Among 13 crystals that contain bismuth, we seek one with a maximum zone-centre phonon frequency without LO shift of 161.7 cm⁻¹, allowing a deviation of 20.0 cm⁻¹. Each candidate is calculated separately with MACE-MPA-0+D3(BJ), using MACE 0.3.16.

Earlier calculations give the volume per atom of each candidate, and these values are listed in the following table.

| candidate | volume per atom (Å³) |
|---|---|
| LiBiCl4 (C2/m) | 25.51 |
| ScAlBi2O6 (P-6m2) | 13.71 |
| Ag2Bi2SO3 (Imm2) | 18.13 |
| Bi4Te3O3 (R3m) | 24.09 |
| KHf2BiO6 (Amm2) | 14.24 |
| LiBiI4 (C2/m) | 36.59 |
| BiSb3Te3Se3 (R3m) | 29.35 |
| KHfTiBiO6 (F-43m) | 12.79 |
| Bi5SbTe8Se (Cm) | 32.94 |
| InBi3S6 (R3m) | 24.92 |
| Pb4BiSb3O14 (R-3m) | 14.51 |
| BiSbI6 (R3) | 40.83 |
| Sr2TaBiO6 (C2/m) | 14.97 |

Since earlier results for crystals that contain bismuth show that those with a larger volume per atom mostly have a lower maximum zone-centre phonon frequency without LO shift, the volume per atom served as a guide in choosing the next candidate.

For InBi3S6, the first crystal tried, the result is 324.3 cm⁻¹. That result is too high, so the next candidate is a crystal with a larger volume per atom: BiSb3Te3Se3, whose volume per atom is 29.35 Å³. It gives 185.6 cm⁻¹. Drawing a straight line through the two most recent results places the target near a volume per atom of 30.11 Å³. The nearest remaining candidate is Bi5SbTe8Se (32.94 Å³), which yields 163.8 cm⁻¹. This crystal is therefore the one the search was looking for, found after three runs.